**The minimum direct gap of crystals that contain aluminium and the selection of a candidate**

The question was which of 11 crystals that contain aluminium had a minimum direct gap of 1.145 eV, within 0.200 eV. The minimum direct gap was calculated with PBE in GPAW, one candidate at a time. The crystal structures had been relaxed beforehand with PBEsol.

Before the search, the mean atomic mass of every candidate was available. These values are listed in the table that follows.

| candidate | mean atomic mass (u) |
|---|---|
| AlGaIn2Se6 (Cm) | 80 |
| AlPO4 (I-4) | 20 |
| YSc2Al3N6 (C2/m) | 29 |
| GaAlN2 (R-3m) | 31 |
| Y2AlInN4 (P2/m) | 47 |
| ScAlBi2O6 (P4/mmm) | 59 |
| AlInO3 (R-3c) | 38 |
| AlGaSbAs (R3m) | 73 |
| AlGa5As6 (P31m) | 69 |
| LaYAl2O6 (R32) | 38 |
| AlIn2Sb2P (I-4m2) | 89 |

The selection was guided by earlier results for crystals that contain aluminium, in which the minimum direct gap was mostly smaller where the mean atomic mass was higher.

For AlGa5As6, the first candidate, the minimum direct gap was 0.697 eV. As the value was below the target, Y2AlInN4 was calculated next, having a lower mean atomic mass, 47 u. It gave 1.608 eV. A straight line through the two most recent results met the target at a mean atomic mass of about 58 u. Since ScAlBi2O6 came nearest with 59 u, it was taken next and gave 1.102 eV. The crystal examined last was accordingly the one being looked for.